The biaxial strain in the (100) plane required for a prescribed minimum direct gap in AlGa3O6 (Cm)

I ask at which biaxial strain in the (100) plane the minimum direct gap of AlGa3O6 (Cm) reaches 2.64 eV, within 0.01 eV, and answer this with PBE calculations in Quantum ESPRESSO. For this question I was limited to -2.4, -1.6, -0.8 and 0 %.

I start at 0 % and obtain 2.61 eV.

I began at an extreme of the setting range and obtained a value below the target. That left settings on one side only, and I continued with -1.6 %, which yielded 2.68 eV.

The last two runs, joined by a straight line, put the target at roughly -0.69 %. At -0.8 %, the nearest available setting, I find 2.65 eV.

This is close enough to 2.64 eV to meet the tolerance, and I stopped there.